### Matching a wanted maximum zone-centre phonon frequency without LO shift among crystals that contain indium

We have 13 crystals that contain indium and want one with a maximum zone-centre phonon frequency without LO shift of 437.4 cm⁻¹, allowing 30.0 cm⁻¹. Calculations with r2SCAN+rVV10 in the unnamed plane-wave code are made for one candidate at a time.

Below is the mean nearest-neighbour distance of each candidate, taken from earlier calculations.

| candidate | mean nearest-neighbour distance (Å) |
|---|---|
| InCuO2 (P6_3/mmc) | 1.91 |
| InTe (R3m) | 2.81 |
| In2Ge2O7 (C2/m) | 1.81 |
| AlIn2P3 (P3m1) | 2.45 |
| In2ICl (Amm2) | 2.96 |
| TaInPb2O6 (P4/mmm) | 2.15 |
| YScInN3 (P3m1) | 2.31 |
| ScInCS (P3m1) | 2.21 |
| GaIn3Se3S (Pm) | 2.52 |
| Ca2TaInO6 (P4/mmm) | 2.12 |
| YGaInN3 (P3m1) | 2.27 |
| InAs (wurtzite) | 2.63 |
| TaInGe2O6 (P4/mmm) | 2.11 |

A useful guide comes from earlier results for crystals that contain indium. Those with a larger mean nearest-neighbour distance mostly have a lower maximum zone-centre phonon frequency without LO shift, so we pick candidates with this in mind.

We begin with In2Ge2O7, for which the calculation gives 1025.0 cm⁻¹. The value lies above the target. Moving to a larger mean nearest-neighbour distance, we calculate GaIn3Se3S, whose mean nearest-neighbour distance is 2.52 Å, and get 302.6 cm⁻¹. Joining the last two results by a straight line, we expect the target at a mean nearest-neighbour distance near 2.39 Å. The closest remaining candidate is AlIn2P3 (2.45 Å), which gives 437.1 cm⁻¹. This is the crystal we were looking for, and the search ends here after three runs.